We look for the strain along [11-20] under uniaxial stress at which VMnN2 (R-3m) has a mean nearest-neighbour distance of 2.0353 Å, within 0.0010 Å, using PBE in VASP 6.6.1. The set of possible settings is limited to -3, -2, -1 and 0 %.

Starting at -2 %, we get 2.0417 Å. Our value is too high. It is known that stretching a crystal usually moves its atoms apart. Following that, we try -3 % and obtain 2.0356 Å. That is close enough to the target of 2.0353 Å, and the search stops.